The question is which of 10 crystals of space group Amm2 has a bulk modulus of 60.00 GPa, within 2.00 GPa. We calculate the bulk modulus for one candidate at a time, with Stillinger-Weber in LAMMPS 22 Jul 2025. The table below lists the mean nearest-neighbour distance of each candidate, known from earlier calculations.

```
candidate     mean nearest-neighbour distance (Å)
Zn3CdSeS3                                    2.40
Cd4TeSeS2                                    2.58
ZnCd3Te3Se                                   2.64
Zn2Cd2Te2SeS                                 2.52
Cd4Te3Se                                     2.72
Hg4TeSeS2                                    2.59
Zn4TeSeS2                                    2.42
ZnCd3TeSe2S                                  2.56
Zn4TeS3                                      2.40
Zn4Te2SeS                                    2.47
```

Previous results for crystals of space group Amm2 suggest a rule we can use here: a larger mean nearest-neighbour distance mostly comes with a lower bulk modulus. We pick candidates accordingly.

We begin with Zn4TeS3. Result: 88.47 GPa.

We are above the target and go to a larger mean nearest-neighbour distance: the calculation for Cd4TeSeS2, with a mean nearest-neighbour distance of 2.58 Å, yields 54.07 GPa.

A straight line through the two latest points gives a mean nearest-neighbour distance of about 2.55 Å. The nearest candidate left is ZnCd3TeSe2S (2.56 Å), which gives 57.67 GPa.

The last two results, on a straight line, point to a mean nearest-neighbour distance of roughly 2.55 Å. Among those left, Zn2Cd2Te2SeS is closest (2.52 Å). Result: 59.59 GPa.

The search is complete: this is the crystal we were after, found after four runs.